At which biaxial strain in its plane does the effective electron mass of ZrSn3S8 (single layer) come to 0.327 mₑ, within 0.004 mₑ? We determine this with LDA in GPAW 26.7.0. The crystal structures come from an earlier relaxation with r2SCAN. Only the settings -2.4, -1.2, 0, +1.2 and +2.4 % are open to calculation.

The search begins at 0 %, where the result is 0.362 mₑ. Since the result is too high and one run does not fix the direction, a second run follows at -2.4 %. It gives 0.327 mₑ. This is close enough to the target of 0.327 mₑ, which ends the search after two runs.